For Rb2S3 (Cmc2_1), the biaxial strain in the (100) plane was sought at which the volume per atom equalled 32.54 Å³ to within 0.04 Å³. The volume per atom was calculated with PBE using CP2K. No settings other than -1, -0.5, 0, +0.5 and +1 % could be used for the runs.

The first run, at +0.5 %, gave 32.72 Å³. The current value was too high, and because stretching a crystal usually gives it more volume, the search turned to the side this implied. At 0 % the result was 32.51 Å³. The value was within the tolerance, so the search concluded after two runs.